At which strain along [11-20] under uniaxial stress does the transverse strain of SiC (P6_3mc) reach -0.096 %, within 0.020 %? Calculations with PBE in the unnamed plane-wave code answer this. Calculations can be run only at the settings -1.5, -0.75, +0.75 and +1.5 %, so the answer has to be taken from among these values.

At -0.75 %, the first run yields 0.107 %. Here the value is too high, and a crystal that is stretched in one direction usually shrinks across it. This points to +1.5 % as the next setting, which yields -0.219 %. Following a straight line through the last two runs, the target lies near +0.65 %. The next run uses +0.75 %, the nearest setting, and gives -0.109 %. This is close enough to the target to fall within the tolerance, and the search finishes with three runs.

The following table records each of these runs in sequence, from the first to the last.

| strain (%) | transverse strain (%) |
|---|---|
| -0.75 | 0.107 |
| 1.5 | -0.219 |
| 0.75 | -0.109 |